Target band gap among crystals with the rock-salt structure

The aim is to find, among 11 crystals with the rock-salt structure, a crystal whose band gap is 5.542 eV within 0.100 eV. Each candidate is calculated in turn with HSE06@PBE in GPAW. All crystal structures had previously been relaxed using PBEsol.

Below, each candidate is listed with its known mean atomic mass.

| candidate | mean atomic mass (u) |
|---|---|
| KBr | 59.50 |
| CaO | 28.04 |
| RbCl | 60.46 |
| CsH | 66.96 |
| MgS | 28.18 |
| SrSe | 83.30 |
| KH | 20.05 |
| MgSe | 51.64 |
| LiF | 12.97 |
| CaTe | 83.84 |
| LiH | 3.97 |

The choice of candidates is guided by earlier results for crystals with the rock-salt structure. In these, the band gap is mostly smaller when the mean atomic mass is higher.

1. Starting with CsH, the result is 3.125 eV.
2. The value lies below the target. The next choice is MgS, with a lower mean atomic mass of 28.18 u. It gives 3.881 eV.
3. Since the value is too low, LiF is taken next for its lower mean atomic mass of 12.97 u. The result is 11.439 eV.
4. A linear estimate gives a mean atomic mass of about 24.84 u. Among the remaining candidates, CaO comes closest at 28.04 u. It gives 5.614 eV.

This value is within the tolerance. The search ends with this crystal, after four runs.